**Search for the pressure that gives NaBr (rock salt) the wanted volume per atom**

Here the question is at what pressure the volume per atom of NaBr (rock salt) comes to 25.90 Å³ within 0.20 Å³, and it is answered by PBE calculations run in CP2K. Runs are restricted to 0, 1.5, 3 and 6 GPa.

At 0 GPa, the initial value is 27.61 Å³.

Given that pressure lowers the volume per atom, and that the value so far is too high, the next setting is 3 GPa. It gives 24.68 Å³.

A linear estimate from the last two points puts the target near 1.8 GPa, so the next run is at 1.5 GPa, the closest available setting. It yields 25.93 Å³.

That is close enough to 25.90 Å³, and the search concludes after three runs.